**Finding the pressure that gives ZrHfN2 (P4/mmm) the wanted lattice parameter a**

Using RPBE in Quantum ESPRESSO 7.5, we look for the pressure at which ZrHfN2 (P4/mmm) has a lattice parameter a of 3.232 Å, give or take 0.002 Å. Calculations are only available at the following settings: 0, 3, 6 and 9 GPa.

The starting point is 0 GPa, with a result of 3.246 Å. With the value too high at this point, the physics helps: pressure usually shortens the lattice parameters. Following that, the next setting is 6 GPa, which gave 3.221 Å. A linear estimate based on the last two runs gives about 3.4 GPa. The closest available choice is 3 GPa, which yields 3.233 Å. That is inside the tolerance for a target of 3.232 Å, so we stop after three runs.